For ZrPtS4 (P2/m), the biaxial strain in the (100) plane is sought at which the in-plane stress comes to 2.165 GPa, with a tolerance of 0.200 GPa. Each run uses PBE+D3(BJ) as implemented in the unnamed code. The available runs are restricted to the settings -1.6, -0.8, +0.8 and +1.6 %.

The first run, at −1.6 %, gives −2.384 GPa. The last value was too low. Because more stretching needs more tensile stress, the search continued at −0.8 %, where the value is −1.162 GPa. A straight line through the last two runs reaches the target at about +1.38 %. The nearest available setting is +1.6 %, which gives 2.154 GPa. With this result the target of 2.165 GPa is met within the tolerance, and the search ends.